## Which thickness of a film with (11-20) faces gives TaNbN2 (P-6m2) the wanted work function

The aim is to find the thickness of a film with (11-20) faces at which the work function of TaNbN2 (P-6m2) comes to 4.525 eV, within 0.007 eV, using LDA calculations in VASP 6.6.1. Calculations can be carried out only at the following settings: 4.4, 5.8, 7.3 and 8.8 Å.

The first run, at 7.3 Å, gives 4.504 eV. To find the direction, a second run is made at 4.4 Å, because the first value is too low. The result is 4.236 eV. Wrong direction. At 8.8 Å, on the other side, the result is 4.522 eV. That result lies within the tolerance, so the search stops here after three runs.